# The band gap of crystals of space group Pm: finding a suitable crystal

Among 12 crystals of space group Pm, we seek one whose band gap is 0.83 eV, to within 0.07 eV. Each candidate is calculated in turn with SCAN, using VASP. It should be mentioned that the crystal structures had been relaxed with PBE before these values were calculated.

The table below gives the mean atomic mass of every candidate, which is known beforehand.

```
candidate     mean atomic mass (u)
Nb2InCoS2                     70.6
TaVO5                         44.6
NiPtSiGe                      88.6
Al2In2CdHgO8                  51.8
Cd2SeSO8                      38.7
TaNbW2                       160.4
Ga2Cd3Pt3                    132.7
Ta3VO10                       53.8
TaNbTe5                      130.3
Ga2In4AsP5                    69.0
BeCd2HgSe4                    93.8
MgZn2CdTe4                    97.2
```

Since earlier results for crystals of space group Pm show that a higher mean atomic mass mostly accompanies a smaller band gap, we let the mean atomic mass guide the choice.

1. We begin with NiPtSiGe, for which the calculation gives 0.00 eV.
2. This is too low, so a crystal with a lower mean atomic mass is taken next: Al2In2CdHgO8, with a mean atomic mass of 51.8 u. It gives 0.82 eV.

The result matches the target of 0.83 eV within the tolerance, so this is the crystal we were looking for.